### Locating a crystal with a given in-plane Young's modulus among single layers

We search 10 single layers for an in-plane Young's modulus of 26.8 N/m, with a tolerance of 3.0 N/m, calculating one candidate at a time with PBEsol in GPAW. From previous calculations we already know the mean nearest-neighbour distance of each candidate. These values are collected in the following table.

| candidate | mean nearest-neighbour distance (Å) |
|---|---|
| BiSbTe3 | 3.033 |
| Al2TeSe | 2.519 |
| ZnAl2S4 | 2.260 |
| BAs | 1.946 |
| IrO2 | 2.003 |
| ZnCdI4 | 2.859 |
| CrGaS2I2 | 2.506 |
| InBiPI | 2.859 |
| Ga3In3Te3Se2S | 2.579 |
| Al3BP4 | 2.059 |

Earlier results for single layers show that those with a larger mean nearest-neighbour distance mostly have a lower in-plane Young's modulus, and we use this to guide the choice. Our first candidate, BAs, gives 118.7 N/m. Too high. A larger mean nearest-neighbour distance should help, so ZnCdI4 is next, with a mean nearest-neighbour distance of 2.859 Å. It gives 28.0 N/m. This is the crystal we were looking for, so the search stops here.